Calculations with r2SCAN in VASP 6.6.1 are used to establish the share of Zr replaced by W that gives ZrO2 (P2_1/c) a lattice parameter a of 5.0547 Å, to within 0.0100 Å. Only the settings 0, 25, 50, 75 and 100 % can be used for runs.

The search is begun at 100 %, where 4.8110 Å is found. The first run was made at an extreme of the available settings, and the value obtained was too low. Only the settings on one side therefore remain, and 75 % is taken next. It gives 4.9745 Å. The last step went in the right direction but not far enough, so 25 % is tried next. It gives 5.0872 Å. A linear estimate from the last two results places the target near 39 %. The closest setting available is 50 %, which yields 5.0537 Å. The tolerance is met, and no further runs are needed. In all, four runs were made.